## Finding the biaxial strain in the (0001) plane that gives EuSnN2 (P3m1) a chosen mean nearest-neighbour distance

We want to find the biaxial strain in the (0001) plane at which EuSnN2 (P3m1) has a mean nearest-neighbour distance of 2.1805 Å, within 0.0007 Å. To find it, we use calculations with PBE, carried out in VASP. Calculations are available only at the following settings: -0.8, 0, +0.8 and +1.6 %.

We start at 0 % and obtain 2.1718 Å.

The value so far is too low. Since stretching a crystal usually moves its atoms apart, the next setting should lie on the side this indicates, so we try +1.6 %. It gives 2.1809 Å.

So the answer is +1.6 %, where the value is 2.1809 Å. The search needed two runs.